Target: a mean nearest-neighbour distance of 2.25 Å, within 0.03 Å. Candidates: 14 crystals that contain selenium. Method: r2SCAN+SOC in the unnamed plane-wave code, one candidate at a time.

Known mean atomic mass of each candidate:

```
candidate   structure  mean atomic mass (u)
Be4CdSe4S        Imm2                 49.64
Zn6Te3Se2S       P31m                 80.42
HfZnCu2Se4      I-42m                 85.86
Hg2TeSe           R3m                151.94
Be4HgSe4S        Imm2                 58.46
SnPbSe2          R-3m                120.96
ZnSe         wurtzite                 72.18
Hf5Se4           I4/m                134.26
Al3InSe4        Pm-3m                 63.96
FeSe2            Pnnm                 71.26
ZnAlSbSe          R3m                 73.27
Mg3SeS2          Imm2                 36.00
AlIn3Se4        Pm-3m                 85.92
In2AuBiSe2      I-4m2                132.26
```

The search relies on a rule for crystals that contain selenium. From earlier results, those with a higher mean atomic mass mostly show a larger mean nearest-neighbour distance. Candidate 1 is ZnAlSbSe, with a result of 2.51 Å. This is too high. So a crystal with a lower mean atomic mass is next: Be4CdSe4S, with 49.64 u. It gives 2.25 Å. This is the one that was looked for. The search stops after two runs.